This experiment searches 15 crystals of space group P4/m for a formation energy of -0.63 eV/atom, with a tolerance of 0.10 eV/atom. The formation energy of each candidate is obtained separately with PBE in the unnamed plane-wave code. Known mean atomic mass of the candidates:

| candidate | mean atomic mass (u) |
|---|---|
| TaNbAg2O6 | 58.56 |
| Ga3Mo2 | 80.21 |
| MoTe3O12 | 41.92 |
| Ti2Ga3 | 60.98 |
| Na2TaNbO6 | 41.58 |
| GaNi5Hg4 | 116.55 |
| Zn4GaNi5 | 62.47 |
| Sr4ZrSn3O12 | 49.49 |
| Li2TaNbO6 | 38.37 |
| La4InSnPb4 | 161.80 |
| Ga3W2 | 115.37 |
| La4InSi4Sn | 90.15 |
| Sr4Zr3SnO12 | 46.74 |
| La4InGe4Sn | 107.97 |
| Rb4BrClF2 | 61.90 |

Within crystals of space group P4/m, the mean atomic mass and the formation energy have so far tended to rise together, those with a higher mean atomic mass mostly having a higher formation energy. This informs the selection. The search starts with GaNi5Hg4, which gives 0.08 eV/atom. Too high. Moving to a lower mean atomic mass, the search takes La4InSi4Sn, whose mean atomic mass is 90.15 u, and obtains -0.69 eV/atom. This crystal is therefore the one sought, and no further candidates are examined.